Searching films that contain nitrogen for a target minimum direct gap

Find one of 10 films that contain nitrogen whose minimum direct gap is 1.176 eV, within 0.100 eV. You compute the candidates one after another using r2SCAN in the unnamed code.

Earlier calculations give the mean nearest-neighbour distance for every candidate. We collect these values in the following table.

| candidate | crystal structure | film | mean nearest-neighbour distance (Å) |
|---|---|---|---|
| CdGeN2(010) | Pna2_1 | 6.9 Å | 1.902 |
| LiGe2N3(110) | Cmc2_1 | 14.3 Å | 1.842 |
| Hf2CN4(10-11) | P-3m1 | 14.2 Å | 1.711 |
| Li5NCl2(11-20) | R-3m | 5.4 Å | 2.098 |
| GaN(110) | zinc blende | 8.1 Å | 1.899 |
| TaZn2N3(100) | Cmc2_1 | 4.9 Å | 1.917 |
| ZnCN2(110) | I-42d | 9.3 Å | 1.394 |
| Sc3GaIn2N6(010) | C2/m | 9.6 Å | 2.114 |
| YScN2(010) | C2/m | 8.3 Å | 2.185 |
| Mg3N2(11-20) | R-3c | 8.1 Å | 2.038 |

Among films that contain nitrogen, those with a larger mean nearest-neighbour distance mostly have a smaller minimum direct gap in earlier results, and this guides our choice. For Li5NCl2(11-20), the first candidate, you obtain 1.978 eV. To bring the value down, you take YScN2(010), with a larger mean nearest-neighbour distance (2.185 Å), and obtain 0.592 eV. A straight line through the last two results puts the target at a mean nearest-neighbour distance of about 2.148 Å. Of the candidates left, Sc3GaIn2N6(010) comes nearest with 2.114 Å, and it gives 0.952 eV. The search ends here without a match. The results so far and the rule that guides the search place the mean nearest-neighbour distance of the wanted crystal between 2.098 Å and 2.114 Å, but none of the untried candidates lies in that range. The closest result is that of Sc3GaIn2N6(010), at 0.952 eV.